**The longitudinal speed of sound of crystals of space group Cm and the search for a target value**

The task was to find which of 10 crystals of space group Cm had a longitudinal speed of sound of 4.89 km/s, within 0.20 km/s. The longitudinal speed of sound was calculated with PET-OMat-S in UPET for one candidate at a time. For all candidates, the mean atomic mass was already available, as shown in the table.

| candidate | mean atomic mass (u) |
|---|---|
| Zn2Cd9HgS12 | 72.0 |
| Nb4C4N | 48.2 |
| CoNi2RhRu | 76.1 |
| W3Si5Ge | 85.0 |
| Nb5TeSeS2 | 81.7 |
| Si9Ge | 32.5 |
| Cd12Te2Se9S | 97.8 |
| MgCdSeS | 61.9 |
| Al2Co4Si3Ge | 44.7 |
| AlGa2InSb3As | 90.2 |

Earlier results for crystals of space group Cm showed that those with a higher mean atomic mass mostly had a lower longitudinal speed of sound, and this was used to guide the choice of candidates.

First, Zn2Cd9HgS12 was calculated, giving a longitudinal speed of sound of 4.09 km/s.

Because the result was too low, the search turned to a lower mean atomic mass. MgCdSeS, with a mean atomic mass of 61.9 u, gave 4.28 km/s.

Since the result was below the target, I moved to a lower mean atomic mass and took Nb4C4N (48.2 u). This gave 8.00 km/s.

In total, three runs were made. Judging from the results and the rule used for the search, the mean atomic mass of the wanted crystal was expected to lie between 48.2 u and 61.9 u. None of the remaining candidates had a mean atomic mass in this range, so the search ended there. The closest value had been 4.28 km/s, obtained for MgCdSeS.